Which pressure gives Ta2NbSi6 (C222) the wanted lattice parameter a

I looked for the pressure that brings the lattice parameter a of Ta2NbSi6 (C222) to 4.764 Å, within 0.003 Å, using PBE in GPAW 26.7.0 and trying one setting after another. Runs are possible only at 0, 2.5, 5 and 7.5 GPa, so that is the set of settings to choose from.

My starting point was 0 GPa, and the result there was 4.810 Å.

Since the value was too high and pressure usually shortens the lattice parameters, the sensible next step was 5 GPa. It gave 4.764 Å.

Since this lies within the tolerance, the search was complete after two runs.